The task is to find the share of Se replaced by S at which HfTeSe (single layer) has a mean nearest-neighbour distance of 2.6669 Å, within 0.0040 Å. The calculations use PBE in VASP 6.6.1. Results can be obtained at 0, 25, 50, 75 and 100 % only.

The search begins at 75 %, which gives 2.6745 Å. The value is above the target. With one point the direction is unknown. A second run at 25 % gives 2.7060 Å. That moved away from the target. So the search turns to the other side, at 100 %, which gives 2.6646 Å. This is within the tolerance. The search ends. The runs, interpolated, place exactly 2.6669 Å near 94.2 %.